## Finding the biaxial strain in the (001) plane that gives ZnTe (zinc blende) a chosen density

For ZnTe (zinc blende), the question is which biaxial strain in the (001) plane brings the density to 5.400 g/cm³ within 0.004 g/cm³. Calculations with PET-OMat-S in UPET 0.3.1 were used to find out. Only a fixed set of settings was available for the calculations, namely -1, -0.5, 0, +0.5 and +1 %, so the answer has to be one of these.

I started at 0 %, which gives 5.424 g/cm³. It is known that stretching a crystal usually lowers its density. As the result up to this point was too high, this pointed towards +1 %, which gave 5.380 g/cm³. The last two runs, joined by a straight line, point to about +0.55 %. At +0.5 %, the closest setting to that, the value is 5.402 g/cm³. The result is within the tolerance of the target, so the search finished after three runs.